At which biaxial strain in the (110) plane does the volume per atom of Sr2ZrHfO6 (I4/m) come to 12.993 Å³, within 0.060 Å³? Calculations with PBEsol in Quantum ESPRESSO answer this. Runs are available only at the following settings: -3, -1.5, 0, +1.5 and +3 %.

Starting at 0 %, the calculation gives 13.601 Å³. So far the result is too high. It is known that stretching a crystal usually gives it more volume, which points the search toward −3 %. That run gives 13.034 Å³. The result lies within the tolerance, and the search is finished.